Among 8 crystals of space group P-43m, one with a minimum optical phonon frequency of 39.32 cm⁻¹, within 8.00 cm⁻¹, is sought. Candidates are calculated one at a time with LDA in the unnamed plane-wave code. The table lists the bulk modulus for each candidate, taken from earlier calculations.

| candidate | bulk modulus (GPa) |
|---|---|
| Si3SnC4 | 205.16 |
| ZnCd3Te4 | 48.27 |
| Al4PN3 | 162.63 |
| Al3BAs4 | 86.83 |
| SiSn3C4 | 162.83 |
| In4Sb3P | 51.00 |
| Al3BP4 | 103.96 |
| Al3BN4 | 241.69 |

Earlier results for crystals of space group P-43m show that those with a higher bulk modulus mostly have a higher minimum optical phonon frequency, and this guides the choice.

1. Calculated first, Al3BP4 gives a minimum optical phonon frequency of 150.96 cm⁻¹.
2. The result is too high. Next is ZnCd3Te4, whose bulk modulus is lower at 48.27 GPa, and it gives 35.67 cm⁻¹.

This crystal is the one that was looked for, so the search ends here.